Question: which biaxial strain in the (0001) plane brings the mean nearest-neighbour distance of ZnSnO3 (R32) to 2.035 Å, within 0.002 Å? Method: SevenNet-l3i5 in SevenNet. Only -3.6, -2.4, -1.2 and 0 % can be used as settings.

Starting at 0 % gives a value of 2.058 Å. The value so far is too high. It is known that stretching a crystal usually moves its atoms apart. The next setting is therefore -1.2 %. It gives 2.048 Å. A straight line through the last two runs reaches the target at about -2.8 %. The nearest available setting is -2.4 %. It gives 2.038 Å. The last step went the right way but not far enough. The next run is at -3.6 %, further on. It gives 2.029 Å. The search ends without a match. The target of 2.035 Å falls between the results for the neighbouring settings -3.6 % and -2.4 %. Neither result is within the tolerance. The best is -2.4 %, with 2.038 Å. A straight line between them would reach the target at about -2.8 %.